# Screening crystals that contain nickel for a target value of Debye temperature

Among 16 crystals that contain nickel, we look for one whose Debye temperature comes to 292.1 K within 6.0 K, calculating the Debye temperature with EAM in LAMMPS for one candidate after another.

As a starting point, the following table lists the mean nearest-neighbour distance for each candidate, as known from earlier calculations.

| candidate | structure | mean nearest-neighbour distance (Å) |
|---|---|---|
| Ni7Pd | Fm-3m | 2.5318 |
| AlCoNi | P3m1 | 2.4800 |
| Fe2Ni4PdPt | Pmm2 | 2.5061 |
| CoNiPd | P-6m2 | 2.4409 |
| Co5Ni4Pt | P3m1 | 2.4903 |
| CoNi5CuPt | I2_12_12_1 | 2.4890 |
| Co5Ni4Ag | P3m1 | 2.5001 |
| FeNiPdPt | P4/mmm | 2.5915 |
| Ni3Pd2 | C2/m | 2.5537 |
| FeCo2Ni | I4/mmm | 2.5053 |
| TiNiWMo | F-43m | 2.7079 |
| Ni5Pd2 | Immm | 2.5171 |
| Co3Ni5 | P2/m | 2.4891 |
| FeNiPdPt | P2/m | 2.6034 |
| Fe2NiPt | I4/mmm | 2.5469 |
| Co6NiPt | P-6m2 | 2.5013 |

Earlier results for crystals that contain nickel show that those with a larger mean nearest-neighbour distance mostly have a lower Debye temperature. This guides the choice among the candidates. A first calculation, for Co5Ni4Pt, gives 365.2 K. Since the result exceeds the target, we turn to a larger mean nearest-neighbour distance and take FeNiPdPt (P4/mmm), with 2.5915 Å, which gives 293.4 K. The value lies within the tolerance, so this is the crystal the search was meant to find.